Using FLEUR MaX-R8.1 with LDA, we calculate the band gap of 10 crystals that contain cadmium one at a time, until one reaches 2.49 eV within 0.10 eV. Structural relaxation was done separately, with r2SCAN+D3(BJ).

The candidates and their known mean atomic masses are as follows.

| candidate | structure | mean atomic mass (u) |
|---|---|---|
| K2CdCl2F2 | P4/mmm | 43 |
| CdHg3O4 | Pm | 97 |
| CdBr2 | R-3m | 91 |
| Cs2CdCl2F2 | P4/mmm | 70 |
| ZnCd2Cl6 | P-3m1 | 56 |
| Cd3Br4Cl2 | P-1 | 81 |
| CdCl2 | R-3m | 61 |
| CdPbTe2 | R3m | 144 |
| CdI2 | P6_3mc | 122 |
| CdSnO2 | P4/nmm | 66 |

The choice is guided by earlier results for crystals that contain cadmium: where the mean atomic mass is higher, the band gap is mostly smaller.

Starting from CdPbTe2, the calculated band gap is 0.47 eV. Below target, so we choose a lower mean atomic mass. CdBr2 (91 u) gives 2.47 eV. That matches the target of 2.49 eV, and the search among crystals stops here.